## GaAlSb2 (R3m): the biaxial strain in the (0001) plane for a given volume per atom

The task is to find the biaxial strain in the (0001) plane at which GaAlSb2 (R3m) has a volume per atom of 30.82 Å³, within 0.03 Å³. The calculations use PBE in VASP. The available settings are limited to 0, +0.5, +1 and +1.5 %.

A first calculation at 0 % yields 30.14 Å³. So far the value is too low. It is known that stretching a crystal usually gives it more volume. This points to +0.5 % as the next setting. The result is 30.36 Å³.

By a straight line through the last two results, the target lies at about +1.55 %. The nearest setting available is +1.5 %. There the result is 30.82 Å³. This matches the target of 30.82 Å³ within the tolerance. The search stops here.